**Finding the share of Sb replaced by As at which BSb (zinc blende) attains a chosen transverse speed of sound**

Using PBEsol in Quantum ESPRESSO 7.5, I searched for the share of Sb replaced by As at which the calculated transverse speed of sound of BSb (zinc blende) equals 4.5 km/s to within 0.1 km/s. Calculations can be carried out only at the following settings: 0, 25, 50, 75 and 100 %.

I began at 25 % and obtained 4.0 km/s.

The result is too low, but one point cannot show the direction of change, so I added a run at 75 %. This gave 4.5 km/s. This lies within the tolerance around the target of 4.5 km/s, so I ended the search after two runs.